We want to know at which biaxial strain in the (001) plane the density of P2TeO8 (Pnnm) comes to 3.46 g/cm³, allowing a deviation of 0.01 g/cm³. Calculations with PBE in VASP 6.6.1 give the answer. Calculations are available at 0, +1.5, +3 and +4.5 % and at no other settings.

We start at 0 %. This gives 3.71 g/cm³. We know that stretching a crystal usually lowers its density. With the current value too high, this points to +3 % as the next setting, which gives 3.54 g/cm³.

A linear estimate from the last two runs puts the target near +4.4 %. The nearest setting we can use is +4.5 %. It gives 3.46 g/cm³. With this result close enough to 3.46 g/cm³, the search ends after three runs.